Screening crystals of three elements by density

Question: which of 13 crystals of three elements has a density of 8.57 g/cm³, within 0.30 g/cm³? We calculate the density with LDA in VASP, one candidate at a time.

Known beforehand, the mean atomic mass of the candidates:

| candidate | structure | mean atomic mass (u) |
|---|---|---|
| GaAlSb2 | F-43m | 85.06 |
| Sc3TiN4 | Pm-3m | 29.85 |
| LaRu4P12 | Im-3 | 53.82 |
| Al6CoCu | P-6m2 | 35.55 |
| SnSiO4 | Cmmm | 35.13 |
| Si2SnO6 | C2 | 30.10 |
| Ga3CoAu | P3m1 | 93.01 |
| LiBiO3 | R-3c | 52.78 |
| MgTiO3 | R-3 | 24.03 |
| MoTeO6 | P4/mmm | 39.94 |
| TaNbRu6 | P4/mmm | 110.03 |
| AuPdSn2 | P-3m1 | 135.20 |
| TaAl2Ni | I-4m2 | 73.40 |

Among crystals of three elements, a higher mean atomic mass has mostly gone with a higher density in earlier results, so the search uses that. The first crystal calculated is MoTeO6. Result: 4.98 g/cm³. Too low. So next a crystal with a higher mean atomic mass: TaAl2Ni, whose mean atomic mass is 73.40 u. It gives 8.67 g/cm³. That settles it. This crystal is the one looked for.